At which thickness of a film with (110) faces does Au (bcc) have a work function of 5.176 eV? A deviation of up to 0.010 eV is accepted. The search uses PBEsol calculations run in GPAW 26.7.0. No runs can be made at settings other than 4.6, 6.9, 9.2 and 11.5 Å.

The search starts at 9.2 Å. The result is 5.244 eV.

The value is too high. A single run cannot show the direction. So a second run is made at 11.5 Å, giving 5.174 eV. At 11.5 Å the value is 5.174 eV. This is close enough to 5.176 eV. In total, two runs were made.